## Screening crystals that contain phosphorus for a wanted minimum direct gap

The aim is to find which of 12 crystals that contain phosphorus has a minimum direct gap of 2.947 eV, within 0.070 eV. The minimum direct gap is calculated for one candidate at a time with HSEsol in VASP. All structures used here had first been relaxed with r2SCAN.

Below, the table lists the mean atomic mass of each candidate, which is already known.

```json
[
  {"candidate": "Ga2In4As3P3 (P3m1)", "mean atomic mass (u)": 76},
  {"candidate": "Ag3PO4 (P-43n)", "mean atomic mass (u)": 52},
  {"candidate": "AlB2PN2 (P3m1)", "mean atomic mass (u)": 18},
  {"candidate": "Al5GaAs3P3 (P3m1)", "mean atomic mass (u)": 44},
  {"candidate": "Ga2AsP (P3m1)", "mean atomic mass (u)": 61},
  {"candidate": "GaInP2 (P-4m2)", "mean atomic mass (u)": 62},
  {"candidate": "InP (zinc blende)", "mean atomic mass (u)": 73},
  {"candidate": "GaIn5As3P3 (P3m1)", "mean atomic mass (u)": 80},
  {"candidate": "Ga2AsP (R3m)", "mean atomic mass (u)": 61},
  {"candidate": "AlGa2In3P6 (Cm)", "mean atomic mass (u)": 58},
  {"candidate": "KNiPS4 (P4_2/mnm)", "mean atomic mass (u)": 37},
  {"candidate": "Al3In2P5 (R3m)", "mean atomic mass (u)": 47}
]
```

The choice was guided by earlier results for crystals that contain phosphorus, among which those with a higher mean atomic mass mostly have a smaller minimum direct gap. Starting with Al3In2P5, the calculated minimum direct gap is 2.331 eV. The result is below the target, so we choose a crystal with a lower mean atomic mass, namely KNiPS4 (37 u). It gives 2.924 eV. This crystal meets the target within the tolerance, which ended the search after two runs.